The target is a defect formation energy of 6.498 eV, within 0.300 eV. The candidates are 12 point defects in crystals that contain nitrogen. One candidate at a time is calculated with PBEsol in VASP. Earlier calculations provide the outward shift of the neighbours for all candidates. The table gives them.

```
candidate   crystal structure                                                     defect  mean outward shift of neighbours (Å)
YSc2In2N5                R-3m                 N vacancy (next to 6 Sc), cell of 29 atoms                                 0.114
Ta5NbC3N3                Imm2                 N vacancy (next to 5 Ta), cell of 35 atoms                                 0.008
AlGaAsN                  P3m1                 Ga vacancy (4-fold site), cell of 31 atoms                                −0.369
AlIn2N3                  P3m1                 In vacancy (site 2 of 4), cell of 35 atoms                                 0.145
Sc2AlIn3N6                 Pm  N vacancy (next to 2 Al, 3 In and 1 Sc), cell of 23 atoms                                 0.027
MgCN2                    R-3m                               Mg vacancy, cell of 31 atoms                                 0.162
In3SbPN                  P3m1                                N vacancy, cell of 23 atoms                                −0.124
GaInN2                   P3m1                  N vacancy (site 4 of 8), cell of 47 atoms                                −0.070
TaNb2N3                 P-62m                                N vacancy, cell of 35 atoms                                 0.010
Zr3Hf3CN5                P2/m                 Zr vacancy (next to 6 N), cell of 23 atoms                                 0.075
In3AsPN                  P3m1                                N vacancy, cell of 23 atoms                                −0.011
AlB4Sb4N                  R3m           Al-on-B antisite (site 3 of 4), cell of 30 atoms                                 0.243
```

This search draws on earlier results for point defects in crystals that contain nitrogen. In those, the defect formation energy was mostly higher when the outward shift of the neighbours was larger. The next candidate is chosen accordingly.

First, the Zr vacancy in Zr3Hf3CN5 is calculated. It gives 3.180 eV. The result falls short. Next comes the Mg vacancy in MgCN2, with a larger outward shift of the neighbours of 0.162 Å. The calculation gives 6.811 eV. If the last two results are joined by a straight line, the target corresponds to an outward shift of the neighbours of roughly 0.155 Å. Among those not yet calculated, the In vacancy in AlIn2N3 (0.145 Å) is nearest, and the result is 6.423 eV. The crystal matches the target within the tolerance. No further candidates are needed.